We want to find the pressure at which Sr2HfSnO6 (P4/mmm) has a lattice parameter c of 4.033 Å, within 0.004 Å. The runs are done with PET-MAD-S 1.6, using UPET. The calculations are limited to a fixed set of settings, namely 0, 3, 6, 9 and 12 GPa, and no values in between are available.

A first run at 3 GPa yields 4.077 Å. The value so far is too high. Since pressure usually shortens the lattice parameters, the next setting should lie on the side this indicates, and so we take 9 GPa, which gives 4.034 Å. That meets the tolerance, and we can stop after two runs.